Setting share of Y replaced by Sc so that Y4ZrHfO10 (Amm2) has the wanted transverse speed of sound

The aim is to find the share of Y replaced by Sc at which Y4ZrHfO10 (Amm2) has a transverse speed of sound of 3.423 km/s, to within 0.020 km/s. The runs use SevenNet-0 in SevenNet 0.13.0. Only the settings 25, 50, 75 and 100 % are available, so the search is limited to these values.

First setting: 100 %. Result: 3.570 km/s. The value from the first run, made at the extreme setting, is too high. With only one direction left, we take 50 % next. The result is 3.253 km/s.

A linear estimate based on the last two runs gives 77 %. Next is 75 %, the closest available setting, with a result of 3.414 km/s. That result is close enough to the target of 3.423 km/s, and we stop after three runs.